# The density of AlN (rock salt) as a function of biaxial strain in the (001) plane: work so far

For AlN (rock salt), the task is to tune the biaxial strain in the (001) plane until the density is 4.142 g/cm³, within 0.008 g/cm³. Each setting is calculated with PBEsol in SIESTA. Only the settings -3, -2, -1 and 0 % are available for runs.

At 0 %, the starting point, the result is 4.091 g/cm³. Our current value was too low. Physics helps here: stretching a crystal usually lowers its density. That fixes the side of the next setting, -1 %, and the run there gave 4.147 g/cm³. This result is inside the tolerance, so the search is complete. An interpolation between the runs puts the exact value of 4.142 g/cm³ at about -0.91 %.